We search among 15 crystals that contain zinc for one with a longitudinal speed of sound of 5.27 km/s within 0.10 km/s, computing one candidate at a time with PET-OMat-S in UPET 0.3.1. Earlier calculations give the mean nearest-neighbour distance for every candidate, as the following table shows.

\begin{tabular}{lrr}
\hline
candidate & structure & mean nearest-neighbour distance (Å) \\
\hline
ZnRhIrGe & F-43m & 2.64 \\
ZnGeH6 & Imma & 1.69 \\
MnZnCd2O4 & P3m1 & 2.10 \\
LiZnFe2As2 & Pmma & 2.43 \\
ZnCr4CoO8 & F-43m & 2.01 \\
ZnO & wurtzite & 2.00 \\
NaZnGe & P4/nmm & 2.78 \\
MgZnSn & half-Heusler & 2.80 \\
Mg3Zn2Cd3Te8 & Pm & 2.76 \\
ZnCdSn2As2P2 & P1 & 2.50 \\
K3ZnHg2Sb3 & R32 & 3.07 \\
Zn2Cd2SeS3 & P3m1 & 2.44 \\
ZnNiPt2 & C2/m & 2.66 \\
ZnCd2HgSe4 & Cm & 2.59 \\
MgZn2Hg2Te5 & I-4m2 & 2.76 \\
\hline
\end{tabular}

Among crystals that contain zinc, a larger mean nearest-neighbour distance has mostly gone together with a lower longitudinal speed of sound in earlier results, and the search makes use of this. The first candidate is ZnCr4CoO8, and its longitudinal speed of sound comes out as 7.46 km/s. To lower the result, we pick ZnNiPt2, whose mean nearest-neighbour distance is larger at 2.66 Å. The calculation gives 4.30 km/s. A straight line through the two latest results points to a mean nearest-neighbour distance near 2.46 Å. Of the candidates left, Zn2Cd2SeS3 (2.44 Å) fits best. It gives 4.31 km/s. This is too low, so we take a crystal with a smaller mean nearest-neighbour distance next: MnZnCd2O4, whose mean nearest-neighbour distance is 2.10 Å. It gives 4.88 km/s. We end the search after four runs with no crystal found. Applied to the values obtained, the rule that guides the search requires a mean nearest-neighbour distance between 2.01 Å and 2.10 Å. All untried candidates lie outside this window. The closest value is MnZnCd2O4's, 4.88 km/s.